## GaSb (zinc blende): finding the thickness of a film with (110) faces that gives the wanted surface energy

At what thickness of a film with (110) faces does GaSb (zinc blende) get a surface energy of 0.444 J/m², within 0.003 J/m²? Calculations with PBE in GPAW answer that. Keep in mind that calculations could only be done for 4.4, 8.8, 13.2 and 17.6 Å.

At 17.6 Å, the first calculation comes out at 0.453 J/m². With the first run at the end of the range already too high, the search could only move one way. Running 8.8 Å gave 0.445 J/m². Close enough: the result is within tolerance, and two runs were needed in total.